## Locating the strain along [100] under uniaxial stress that yields a desired density for Fe2Ni9Pt (Cmmm)

For Fe2Ni9Pt (Cmmm), we vary the strain along [100] under uniaxial stress until the density matches 10.43 g/cm³ to within 0.01 g/cm³, calculated with EAM in LAMMPS. Runs can be carried out only at -1.6, -0.8, 0, +0.8 and +1.6 %, with no intermediate settings.

The search begins at 0 %, with a result of 10.40 g/cm³. -0.8 % is chosen next because the value is too low and stretching a crystal usually lowers its density. This run gives 10.43 g/cm³. The search is complete after two runs, since this value matches the target within the tolerance.